This search looks for the share of Mg replaced by Al that gives Mg (hcp) a volume per atom of 22.577 Å³, within 0.300 Å³. All runs use PBEsol in SIESTA 5.4.2. Runs can only be done at the following settings: 0, 25, 50, 75 and 100 %.

At 75 %, the first calculation gives 17.668 Å³. That is too low, and from one run we cannot tell which way to go, so the second run is at 25 %. It gives 20.735 Å³.

The step helped but did not get us there, so we push on to 0 %, which gives 22.418 Å³. With 22.418 Å³ at 0 %, we are within range of 22.577 Å³. The search needed three runs.